### Screening crystals that contain phosphorus by effective electron mass

Target: an effective electron mass of 0.16 mₑ, within 0.03 mₑ. Candidates: 14 crystals that contain phosphorus. Method: LDA in CP2K 2026.2, one calculation per candidate. For the record, PBEsol was used to relax the crystal structures before these values were calculated.

From previous calculations, the band gap of every candidate is known. The table lists them.

```
candidate    structure  band gap (eV)
Zn2GaPN4           I-4          2.534
AlGa3SbAsP2       Aem2          0.389
Al3Ga2As3P2        R3m          1.090
AlGa2BP4          P3m1          0.639
Al2GaB2P5          R3m          0.618
LaP3O8              Cm          4.311
AlPO4              I-4          5.672
B8P7N             P3m1          0.749
Na4HgP2           R-3m          0.788
Si5GeP8             Cc          0.472
Al3In3As5P          Cm          0.614
Cs4P2S5             Cm          1.929
Al2GaP3           P3m1          1.466
Al2Ga2AsP3          Pm          1.224
```

For crystals that contain phosphorus, earlier data suggest the band gap and the effective electron mass mostly rise together: a larger band gap usually means a larger effective electron mass. This steers the search. First up is Al2Ga2AsP3, which gives 0.37 mₑ. That is too high, so a crystal with a smaller band gap is next: AlGa3SbAsP2, whose band gap is 0.389 eV. It gives 0.15 mₑ. This is the crystal we were looking for, found after two runs.